The task is to find the pressure at which AuSn (NiAs type) has an elastic constant C33 of 162 GPa, to within 1 GPa. I use PET-OMAD-S in UPET for the runs. Only the following settings can be used for a run: 0, 0.5, 1, 1.5 and 2 GPa.

At 0 GPa, the first calculation yields 153 GPa. Because the first run, at the end of the range, gave a value that was too low, I could only move in one direction. I chose 1 GPa and obtained 162 GPa. The value is within the tolerance, which completes the search in two runs.